# Biaxial strain in the (001) plane needed to reach a target volume per atom for BaTiO3 (P4mm)

For BaTiO3 (P4mm), runs with PBE in Quantum ESPRESSO search for the biaxial strain in the (001) plane that brings the volume per atom to 13.951 Å³, within 0.030 Å³. At settings other than -3.6, -2.4, -1.2 and 0 %, no runs can be done.

Starting at 0 % yields 13.440 Å³. Starting from an extreme setting gave a value that was too low. That leaves settings on one side only, and −1.2 % comes next, with a result of 13.451 Å³. That step went the right way but not far enough, so −2.4 % is next. It gives 13.588 Å³. Right direction, but short of the target. Going on to −3.6 % gives 13.948 Å³. The target of 13.951 Å³ is met within the tolerance, and the search is complete after four runs.